Calculations with HSEsol, carried out in the unnamed plane-wave code for one candidate after another, are used to find which of 11 crystals that contain germanium has a minimum direct gap of 1.805 eV within 0.090 eV. The crystal structures had been relaxed beforehand with rVV10. The following table gives the mean atomic mass, known already, for all candidates.

| candidate | structure | mean atomic mass (u) |
|---|---|---|
| GePbSe2 | P4mm | 109.4 |
| Ge2Sb2Te5 | P-3m1 | 114.1 |
| GeCl2 | CdI2 type | 47.8 |
| MgHfGe2O5 | P3m1 | 47.6 |
| GeSb2Te3Se | R3m | 111.1 |
| ZnGeO2 | P4/nmm | 42.5 |
| ScGe2SbTe5 | P3m1 | 105.6 |
| ScGeSbS4 | R3m | 52.5 |
| Ge4TeSeS2 | Pm | 70.2 |
| GeSnS4 | P-3m1 | 53.3 |
| AlGe2SbTe5 | P3m1 | 103.6 |

In the search that follows, one guide is the trend seen earlier for crystals that contain germanium: where the mean atomic mass is higher, the minimum direct gap is mostly smaller.

1. The first candidate is MgHfGe2O5, whose minimum direct gap comes out at 1.990 eV.
2. The result lies above the target. The next candidate therefore has a higher mean atomic mass, namely GeSnS4 at 53.3 u, and gives 1.764 eV.

Here the target of 1.805 eV is met, and the crystal in question has been found after two runs.